Target: a mean nearest-neighbour distance of 3.3339 Å for CsPbI3 (cubic perovskite), within 0.0050 Å, to be reached by adjusting the pressure. Runs use PBEsol in the unnamed code. Possible settings: 0, 0.5, 1 and 2 GPa only.

Run one is at 0 GPa and gives 3.3895 Å. Pressure usually brings the atoms closer together. With the current value too high, that points to 1 GPa, which gives 3.3325 Å. Close enough to 3.3339 Å, and the search stops here.